Calculations with PBEsol in VASP show at which pressure the maximum zone-centre phonon frequency without LO shift of NaTaO3 (Pnma) comes to 959.2 cm⁻¹, within 1.0 cm⁻¹. The available settings are 0, 2, 4, 6 and 8 GPa. No others can be used.

First, a run at 4 GPa. It gives 952.3 cm⁻¹. This value is too low. With only one run, the direction is open. A second run at 8 GPa gives 966.3 cm⁻¹. The last two runs suggest, on a straight line, about 6.0 GPa. So the next run is at 6 GPa, the nearest setting. It gives 959.6 cm⁻¹. This matches the target within the tolerance, so the search ends after three runs.

The following table gives every run, in the order of calculation.

```
pressure (GPa)  max. phonon at Γ, no LO shift (cm⁻¹)
4                                              952.3
8                                              966.3
6                                              959.6
```